Using the share of Pb replaced by Ta to reach a given density for SiGe4Pb3 (P-43m)

Using the unnamed code with r2SCAN, we search for the share of Pb replaced by Ta at which the density of SiGe4Pb3 (P-43m) equals 7.22 g/cm³ within 0.06 g/cm³. The set of available settings is limited to 0, 33.3, 66.7 and 100 %.

The first run, at 100 %, gives 7.41 g/cm³. At the extreme setting the value is too high. With no setting further out to try, the search has to continue on the opposite side, and 33.3 % is the next candidate. Its result is 6.99 g/cm³.

A straight line through the last two runs reaches the target at about 70 %. The nearest available setting is 66.7 %, which gives 7.11 g/cm³. No available setting meets the target. The results for the neighbouring settings 66.7 % and 100 % bracket 7.22 g/cm³, yet both lie outside the tolerance. The best we can do is 66.7 %, which gives 7.11 g/cm³, and linear interpolation puts the target at roughly 79 %.